### Determination of the biaxial strain in its plane at which Sb6Te8S (single layer) attains a target ionisation energy

For Sb6Te8S (single layer), the biaxial strain in its plane giving an ionisation energy of 4.98 eV, with a tolerance of 0.01 eV, was searched for. The calculations were carried out at the AM05 level using SIESTA 5.4.2. For this search, computations are limited to the settings 0, +0.8, +1.6 and +2.4 %.

The search was started at 0 %. The result was 4.94 eV.

A value below the target was obtained in the first run, which used a setting at one end of the range. The search is therefore continued on the one remaining side, with +1.6 %. The result is 5.05 eV.

Drawing a straight line through the last two points yields about +0.58 % for the target. The next run was therefore performed at +0.8 %, giving 5.00 eV.

No setting is found that meets the tolerance. The results for the neighbouring settings 0 % and +0.8 % enclose the target of 4.98 eV without reaching it closely enough. The best result, 5.00 eV, is recorded for +0.8 %. Linear interpolation gives about +0.53 % as the point where the target would be met.